# Identifying a crystal with a required band gap among crystals of two elements

We sought, among 10 crystals of two elements, a crystal with a band gap of 6.8 eV, within 0.2 eV. The band gap was calculated for one candidate at a time with PBEsol0 in VASP 6.6.1. The structures employed here were taken from earlier relaxations performed with r2SCAN. The mean atomic mass of each candidate is already known and is listed below.

| candidate | structure | mean atomic mass (u) |
|---|---|---|
| BaO | P4_2/mnm | 76.7 |
| SiO2 | I-42d | 20.0 |
| CdF2 | fluorite | 50.1 |
| MgSe | rock salt | 51.6 |
| ZrO2 | Pca2_1 | 41.1 |
| GeC | P3m1 | 42.3 |
| CrO | P4_2/mmc | 34.0 |
| ZrO2 | fluorite | 41.1 |
| TaTe4 | P4/mcc | 138.3 |
| NaCl | rock salt | 29.2 |

The choice of the next candidate draws on earlier results for crystals of two elements, in which a higher mean atomic mass was mostly accompanied by a smaller band gap.

1. The calculation for SiO2, the first candidate, gives 8.5 eV.
2. Being above the target, this result points to a higher mean atomic mass. GeC, with 42.3 u, was therefore calculated next and gives 3.6 eV.
3. The last two results, connected by a straight line, point to a mean atomic mass of around 27.7 u. Of those remaining, NaCl lies nearest at 29.2 u and yields 7.2 eV.
4. A straight line through the last two results puts the target at a mean atomic mass of about 30.7 u. Of the remaining candidates, CrO comes closest (34.0 u), and it gives 3.9 eV.

The search ended without success. Judging from the values already computed and from the rule by which candidates were chosen, a suitable crystal would have its mean atomic mass in the range 29.2 u to 34.0 u. No remaining candidate meets this condition. Of those calculated, NaCl came closest, at 7.2 eV.